Among 14 crystals that contain germanium, we look for one whose transverse speed of sound comes to 2.35 km/s, allowing 0.10 km/s either way. We calculate the transverse speed of sound with PET-OMat-S in UPET, one crystal at a time. The following table gives the mean atomic mass of each candidate. These values are known before the search begins.

\begin{tabular}{lr}
\hline
candidate & mean atomic mass (u) \\
\hline
LiFe3Co3SiGe3 (R3m) & 54.30 \\
TaMoSi3Ge (P4mm) & 72.30 \\
Rb2Ge2I3Cl3 (Pmmm) & 80.32 \\
AlCo4Si3Ge4 (I-42m) & 53.12 \\
Ti3NbSi4Ge4 (C2) & 53.28 \\
CdNi2Cu2Ge (P-6m2) & 71.59 \\
Si5Ge4Sn3 (P31m) & 65.59 \\
Mg2SiGeN4 (Pc) & 25.67 \\
ZrAgGe2 (P4/nmm) & 86.09 \\
Si3Ge4Sn3 (R3m) & 73.09 \\
Ga4Co6GeSn3 (C2) & 75.80 \\
Ge3C (R3m) & 57.48 \\
Si4GeC3 (P-43m) & 27.63 \\
Si6Ge3C (Cm) & 39.84 \\
\hline
\end{tabular}

When we choose among the candidates, a pattern from earlier results helps. In crystals that contain germanium, those with a higher mean atomic mass mostly have a lower transverse speed of sound.

The first candidate is Si5Ge4Sn3. Its transverse speed of sound comes out as 2.99 km/s. Since the value exceeds the target, the next candidate should have a higher mean atomic mass. The calculation for Ga4Co6GeSn3, whose mean atomic mass is 75.80 u, gives 2.37 km/s. We can stop here: this crystal meets the target of 2.35 km/s.